The strain along [1-100] under uniaxial stress at which Li2MnN2 (P-3m1) reaches a given maximum zone-centre phonon frequency without LO shift

To find the strain along [1-100] under uniaxial stress at which Li2MnN2 (P-3m1) has a maximum zone-centre phonon frequency without LO shift of 676.55 cm⁻¹ (within 0.80 cm⁻¹), calculations were run with PBEsol using the unnamed code. The settings covered by the runs are -1.5, -0.75, 0, +0.75 and +1.5 %. No other settings can be checked with this data.

Starting at 0 %, the calculation gives 674.62 cm⁻¹. That is too low, but one result alone does not tell which way to move. So the next run is at -1.5 %, which gives 683.01 cm⁻¹. The results at -1.5 % and 0 % enclose the target. The run at -0.75 %, between them, gives 678.64 cm⁻¹. No available setting gives a result close enough to 676.55 cm⁻¹. The target lies between the results of two neighbouring settings, -0.75 % and 0 %, and neither is within the tolerance. 0 % comes closest, with 674.62 cm⁻¹. On a straight line between the two results, the target falls at about -0.36 %.